The task is to find the biaxial strain in the (100) plane at which the density of TaSi3C4 (Cm) reaches 6.01 g/cm³, within 0.01 g/cm³. PBE calculations in GPAW provide the answer. We can run calculations only at 0, +0.5, +1 and +1.5 %.

A first calculation at +1 % returns 5.94 g/cm³.

The current result is too low, and stretching a crystal usually lowers its density. The search therefore tries 0 % next and obtains 6.02 g/cm³.

This is close enough to 6.01 g/cm³ to meet the tolerance, so no further runs follow.

An interpolation between runs puts the exact value of 6.01 g/cm³ near +0.125 %.